## Determining the strain along [110] under uniaxial stress that yields a target mean nearest-neighbour distance in YPdBi (half-Heusler)

The question considered here is which strain along [110] under uniaxial stress brings the mean nearest-neighbour distance of YPdBi (half-Heusler) to 2.884 Å, to within 0.001 Å. It is answered by calculations in VASP 6.6.1 with r2SCAN. Runs were possible at 0, +1, +2 and +3 % only, and the discussion below is confined to these settings.

A first run is made at +2 %, yielding 2.888 Å. Because the value is too high and one run does not show which way to move, a second setting, 0 %, is tried. The result there is 2.897 Å.

Linear estimation from the two latest runs suggests a setting of about +2.9 %. The nearest available choice, +3 %, is calculated next and yields 2.884 Å. The deviation from the target is within the tolerance. The search is accordingly complete after three runs.